At what biaxial strain in the (0001) plane does the band gap of Ag3SbS3 (R3c) come to 0.35 eV within 0.01 eV? I determined this with PBEsol calculations in GPAW 26.7.0. The available runs cover -2.4, -1.6, -0.8 and 0 % and nothing in between.

The first run, at 0 %, gives 0.39 eV.
My first run used a setting at one end of the available range, and the value came out too high. That left only the settings on one side. I ran -1.6 % next, and it gave 0.32 eV.
From a straight line through the last two runs I expect the target near -0.91 %, so I go to -0.8 %, the closest available. The result is 0.35 eV.
That is within the tolerance, so I ended the search here after three runs.

For reference, here are all the runs from this entry, in the order they were made.

```
strain (%)  band gap (eV)
0                    0.39
-1.6                 0.32
-0.8                 0.35
```